The aim is to set the thickness of a film with (110) faces so that BaS (rock salt) reaches a minimum direct gap of 3.44 eV, to within 0.03 eV. Calculations with PBE0@PBE in GPAW are used for this. Structural relaxation was done first, with LDA, not with the method used for the values here. Calculations can be run at 4.4, 8.9, 13.3 and 17.8 Å, and at no other setting.

The first run is at 13.3 Å. It gives 3.61 eV.

That is too high. A second point is needed to see the trend. At 17.8 Å the value is 3.44 eV.

The result falls within the tolerance. No further runs are needed.